**Identifying, among crystals of space group P4/mmm that contain fluorine, a crystal with a specified band gap**

Among 11 crystals of space group P4/mmm that contain fluorine, a crystal is sought with a band gap of 1.72 eV, within a tolerance of 0.20 eV. The band gap of each candidate is calculated in turn with r2SCAN, using GPAW. Relaxation of the crystal structures was carried out in advance with PBEsol.

The following table lists the candidates together with their known mean atomic mass.

```
candidate	mean atomic mass (u)
ScHF2	20.99
YHF2	31.98
BaSrLi2F6	35.28
NbO2F	35.98
TaO2F	57.99
K4HF3	26.80
Na2BrF	36.22
TaSF2	62.75
BiHF2	62.00
InHF2	38.46
TaNbO4F2	46.98
```

For crystals of space group P4/mmm that contain fluorine, earlier results suggest that a higher mean atomic mass usually accompanies a smaller band gap, and the candidates are chosen with this in mind.

The first calculation, for TaSF2, gives a band gap of 0.00 eV. Being too low, this value points to a crystal with a lower mean atomic mass. TaNbO4F2, with 46.98 u, is calculated next and gives 1.65 eV. The result matches the target of 1.72 eV, so this crystal is the one sought.